### Finding the number of layers that gives MoSe2 (P6_3/mmc) a prescribed electron affinity

Calculations with PBE+D3(BJ) in GPAW 26.7.0 are used to determine the number of layers at which the electron affinity of MoSe2 (P6_3/mmc) equals 4.13 eV, within 0.02 eV. Only a limited set of settings is available for the calculations, namely 1, 2, 3 and 5 layers.

A first run is made at 3 layers, and a value of 4.05 eV is obtained. The value falls short of the target, but one run does not show which way to go. A further run at 5 layers is made, and 4.12 eV is obtained. Since this lies within the tolerance, no further run is needed.